Picking one of the crystals of space group P-3m1 by its formation energy

The goal is a formation energy of -0.5392 eV/atom, within 0.0600 eV/atom. The candidates are 12 crystals of space group P-3m1. We calculate them one after the other with SevenNet-0, using SevenNet.

We already know the mean nearest-neighbour distance of every candidate from earlier calculations:

\begin{tabular}{lr}
\hline
candidate & mean nearest-neighbour distance (Å) \\
\hline
La3Ti2AlO9 & 2.078 \\
Zr2MoN3 & 2.244 \\
V2CrWN4 & 2.080 \\
Ni3RuSi2 & 2.376 \\
Hf2SeN2 & 2.287 \\
Hf2NbN3 & 2.223 \\
Hf2GeN4 & 1.931 \\
Ga3Pt2 & 2.560 \\
Ba2TiNbS6 & 2.657 \\
Sc3C2Cl & 2.340 \\
Al3Ag & 2.801 \\
TiSi2O6 & 1.882 \\
\hline
\end{tabular}

Earlier results for crystals of space group P-3m1 show a pattern. Those with a larger mean nearest-neighbour distance mostly have a higher formation energy. This guides our choice.

We start with Zr2MoN3. Its formation energy comes out as -1.1590 eV/atom.

The result is too low. Next comes a crystal with a larger mean nearest-neighbour distance. We take Ni3RuSi2 (2.376 Å) and get -0.5097 eV/atom.

This is the crystal we were looking for.